The task is to set the strain along [0001] under uniaxial stress so that the minimum optical phonon frequency of WSe2 (P6_3/mmc) is 29.4 cm⁻¹, give or take 0.5 cm⁻¹. We use PBE+D3(BJ) calculations in VASP. The runs are limited to -4.5, -3, -1.5 and 0 %.

The first result, at 0 %, is 26.6 cm⁻¹.

The search started at one end of the range, and the result was too low. That leaves only the settings on one side. I chose −1.5 % for the next run. The result was 29.4 cm⁻¹. With −1.5 % we get 29.4 cm⁻¹, which meets the target. The search is finished after two runs.